At which biaxial strain in the (0001) plane does the mean nearest-neighbour distance of In4SbAs2P (R3m) reach 2.6190 Å, within 0.0008 Å? Calculations with GFN1-xTB in tblite are used to find out. For this, the options are -2.25, -1.5, -0.75 and 0 %, with nothing outside that list.

The search opens with a run at 0 %. The result is 2.6345 Å.

The value so far is too high. Since stretching a crystal usually moves its atoms apart, the next run uses -1.5 %, which gives 2.6251 Å.

Drawing a straight line through the last two results puts the target near -2.47 %. We run the nearest available setting, -2.25 %, and get 2.6192 Å.

That falls within tolerance, which finishes the search in three runs.